### Al2GaInSb2As2 (Pm): mean nearest-neighbour distance as controlled by biaxial strain in the (001) plane

The question addressed here is what biaxial strain in the (001) plane gives Al2GaInSb2As2 (Pm) a mean nearest-neighbour distance of 2.599 Å, to within 0.002 Å. Each step is a calculation with SevenNet-l3i5, carried out in SevenNet. The available settings are limited to -2.4, -1.2, 0, +1.2 and +2.4 %.

Run 1 is at 0 % and gives 2.588 Å. The value so far is too low. Since stretching a crystal usually moves its atoms apart, the next run used +1.2 %, which gave 2.599 Å. As this is close enough to the target of 2.599 Å, no further runs were needed.